### Search among crystals of two elements for a target longitudinal speed of sound

A longitudinal speed of sound of 9.899 km/s, to within 0.300 km/s, is the aim of a search among 8 crystals of two elements. Candidates are calculated one at a time with PBE+SOC in the unnamed plane-wave code. Each candidate is listed below with its mean atomic mass, known in advance.

\begin{tabular}{lrr}
\hline
candidate & structure & mean atomic mass (u) \\
\hline
TiC & rock salt & 30 \\
CdSe & wurtzite & 96 \\
ScN & rock salt & 29 \\
HfC & rock salt & 95 \\
BaCa3 & Fm-3m & 64 \\
NbC & rock salt & 52 \\
NbN & rock salt & 53 \\
HfN & rock salt & 96 \\
\hline
\end{tabular}

Earlier results for crystals of two elements show that a higher mean atomic mass mostly goes with a lower longitudinal speed of sound. This is used to guide the choice.

1. The search starts with NbC, giving 8.602 km/s.
2. As the value is too low, TiC is calculated next, its mean atomic mass being lower at 30 u. The result is 10.012 km/s.

The target is met by this crystal, so no further candidates are examined.